Using PBE in VASP, the pressure is varied until the density of AlCuRuW (Pmmm) lies within 0.02 g/cm³ of 11.33 g/cm³. The available settings were limited to 0, 2.5, 5 and 7.5 GPa.

The search begins at 0 GPa, with a result of 10.95 g/cm³. It is known that pressure raises the density. With the current value too low, this points to 5 GPa, and the result there is 11.20 g/cm³. From a linear estimate through the last two runs, the target lies near 7.6 GPa, so the next run is at 7.5 GPa, the closest setting available. It gives 11.32 g/cm³. With this value inside the tolerance, the search stops after three runs.